Target: a maximum zone-centre phonon frequency without LO shift of 229.77 cm⁻¹, within 30.00 cm⁻¹, for one of 11 crystals that contain cerium. Calculations are done one at a time with MACE-MPA-0 in MACE 0.3.16.

Already available for all candidates is the mean atomic mass:

| candidate | structure | mean atomic mass (u) |
|---|---|---|
| CeSO | half-Heusler | 62.7 |
| CeB5C | P4mm | 29.5 |
| Ce2AlBiO6 | P4/mmm | 61.2 |
| CeCo2SiGe | I4mm | 71.7 |
| BaNaCePO6 | F-43m | 42.7 |
| CeTiSO2 | P4/mmm | 50.4 |
| CeAsP | P4/nmm | 82.0 |
| LaCeH6 | R-3m | 35.6 |
| KCeTiO4 | P4/nmm | 41.6 |
| CeTe | rock salt | 133.9 |
| Ce2ZrCoO6 | Fm-3m | 52.6 |

Earlier results for crystals that contain cerium show that those with a higher mean atomic mass mostly have a lower maximum zone-centre phonon frequency without LO shift. This guides the choice.

For CeSO, taken first, the maximum zone-centre phonon frequency without LO shift is 287.74 cm⁻¹. To bring the value down, CeAsP is chosen (mean atomic mass 82.0 u, higher). Result: 225.96 cm⁻¹. That matches. Search done after two runs.